Among 10 crystals that contain magnesium, one with a maximum zone-centre phonon frequency without LO shift of 240.27 cm⁻¹ is wanted, to within 30.00 cm⁻¹. The maximum zone-centre phonon frequency without LO shift is obtained for each candidate in turn with PET-OMat-S, using UPET.

Previous calculations give the volume per atom for each of the candidates. These values are set out in the table that follows.

```
candidate,structure,volume per atom (Å³)
LaMg2Pd9,R-3m,18.048
MgSb2,P2_1/m,27.311
MgZnTe2O8,P2,11.581
LaMg,CsCl type,31.265
Mg5Se4S,R3m,26.169
MgSiN2,P3m1,11.097
MgTa2PbN4,I-4m2,12.060
MgNbVO6,Cm,12.263
Mg3ZnS4,Pm-3m,17.581
MgAlB2C2,Pmm2,10.699
```

Earlier results for crystals that contain magnesium show that those with a larger volume per atom mostly have a lower maximum zone-centre phonon frequency without LO shift. This trend, which holds for crystals that contain magnesium, guides the choice of candidates.

The search starts with LaMg, which gives 192.84 cm⁻¹.

Since the result falls short of the target, MgSb2 is chosen next for its smaller volume per atom of 27.311 Å³. Its value is 233.70 cm⁻¹.

The search therefore ends here, after two runs, with this crystal as the answer.